Target: an in-plane stress of -1.1 GPa for Cd2TeSe (Cm), within 0.2 GPa, to be reached by adjusting the biaxial strain in the (001) plane. Runs use PBEsol in the unnamed plane-wave code. Calculations are available at -2, -1, +1 and +2 % and at no other settings.

At +2 % the result is 1.5 GPa. Current result too high, and more stretching needs more tensile stress, so the search moves to -1 %. Result: -0.8 GPa. Not far enough yet. The next run, further along at -2 %, gives -1.6 GPa. No setting meets the target of -1.1 GPa. The results of -2 % and -1 %, neighbouring settings, lie on either side of it, but neither is within the tolerance. Closest is -1 %, with -0.8 GPa. A straight line between the two results reaches -1.1 GPa at about -1.4 %.